Calculations with r2SCAN in VASP were run to find the thickness of a film with (110) faces that brought the surface energy of AlN (rock salt) to 3.565 J/m² within 0.005 J/m². No runs could be made outside the settings 4.3, 10, 15.7 and 21.5 Å.

The starting point was 21.5 Å. The result was 3.553 J/m².

Since the first run was already at the limit of the range and gave too low a value, the remaining settings all lay in one direction. 10 Å was selected next. Result: 3.567 J/m².

The run at 10 Å gave 3.567 J/m², which met the target of 3.565 J/m². In total, two runs were needed.